The ionisation energy of single layers and the search for a target value

This section describes a search among 8 single layers for an ionisation energy of 5.198 eV, allowing 0.030 eV. Candidates are calculated one at a time with PBE+D3 in SIESTA. The geometries entering these calculations come from an earlier relaxation with PBE+D3(BJ).

We begin from the band gap of the candidates, taken from earlier calculations and given in the table that follows.

\begin{tabular}{lr}
\hline
candidate & band gap (eV) \\
\hline
GaSe & 2.2 \\
Bi5SbTe8Se & 0.9 \\
Bi2Se3 & 1.0 \\
InTe & 1.7 \\
Bi4AsTe4Cl & 0.3 \\
InSe & 1.8 \\
MgSbSe3 & 1.1 \\
InS & 2.0 \\
\hline
\end{tabular}

We know from earlier results that, within single layers, a larger band gap usually comes with a higher ionisation energy, and we let this guide the choice. For Bi4AsTe4Cl, the first candidate, the calculation yields 4.853 eV. We are below the target, so a crystal with a larger band gap comes next. For Bi5SbTe8Se, with 0.9 eV, the value is 5.202 eV. Since the result falls within the tolerance, the search ends with this crystal.